Target: a density of 6.358 g/cm³ for InAs (rock salt), with a tolerance of 0.030 g/cm³. We vary the share of In replaced by Ga and calculate each case with r2SCAN in VASP. The available runs are at 0, 25, 50, 75 and 100 % only.

The first run, at 25 %, gives 6.718 g/cm³. This is above the target, and one run is not enough to know which way to move. At 0 % the result is 6.864 g/cm³. From the last two runs, a straight line gives about 87 %. Closest available is 75 %, which gives 6.452 g/cm³. Drawing a line through the last two points puts the target near 92 %. We take 100 %, the closest option, and get 6.361 g/cm³. That lands within the tolerance around the target 6.358 g/cm³, and we stop.

Here are all of those runs together, in the order we ran them.

| share replaced (%) | density (g/cm³) |
|---|---|
| 25 | 6.718 |
| 0 | 6.864 |
| 75 | 6.452 |
| 100 | 6.361 |